Target: a minimum direct gap of 1.340 eV for WSe2 (P6_3/mmc), within 0.020 eV. The setting to vary is the biaxial strain in the (0001) plane. All runs use PBE+D3(BJ) in VASP 6.6.1. Settings are fixed in advance. They are -2, -1, 0, +1 and +2 %, and runs are possible at these only.

At 0 %, the first calculation gives 1.561 eV. That is too high. The direction is not yet known. A second run goes at -1 %. It gives 1.694 eV. A linear estimate from the last two runs points to about +1.7 %. The closest setting that can be used is +2 %. The result there is 1.326 eV. This lies within the tolerance. The search took three runs.